## Searching among crystals of space group Pm-3m for a prescribed volume per atom

Which of 11 crystals of space group Pm-3m has a volume per atom of 18.6 Å³, within 1.0 Å³? Calculations with PET-OMat-S+D3(BJ) in UPET answer this, one candidate at a time. What is known in advance is the mean atomic mass of each candidate, set out below.

| candidate | mean atomic mass (u) |
|---|---|
| Sr3PCl3 | 57 |
| Mg3ZnO4 | 25 |
| Ca3AsCl3 | 43 |
| Ca3BiCl3 | 62 |
| CsRb3H4 | 49 |
| Li4Br3Cl | 38 |
| Sr3AsCl3 | 63 |
| CaB6 | 15 |
| Na3LiF4 | 19 |
| K8Se3S | 48 |
| Sr3BiAs | 109 |

Among crystals of space group Pm-3m, a higher mean atomic mass has mostly gone together with a larger volume per atom in earlier results. The search makes use of this tendency.

The first candidate is Na3LiF4, whose volume per atom comes out as 11.5 Å³. This is too low, so a crystal with a higher mean atomic mass comes next: Li4Br3Cl, whose mean atomic mass is 38 u. It gives 18.6 Å³. With this value inside the tolerance, the crystal in question has been found.